For ZnCdTe2 (P3m1), the share of Zn replaced by Mg was sought at which the maximum zone-centre vibration frequency equalled 232.8 cm⁻¹ to within 3.0 cm⁻¹. The maximum zone-centre vibration frequency was calculated with PBEsol using the unnamed code. Runs were possible only at the following settings: 0, 33.3, 66.7 and 100 %.

At 0 %, the initial calculation yielded 174.0 cm⁻¹. Because the opening run sat at an extreme of the range and its result fell short of the target, the search continued from the one side left open. Setting 66.7 % was tried next and yielded 238.3 cm⁻¹.

With the target enclosed by the runs at 0 % and 66.7 %, the next calculation was carried out at 33.3 % and yielded 232.0 cm⁻¹. This met the target of 232.8 cm⁻¹ within the tolerance, and no further runs were made.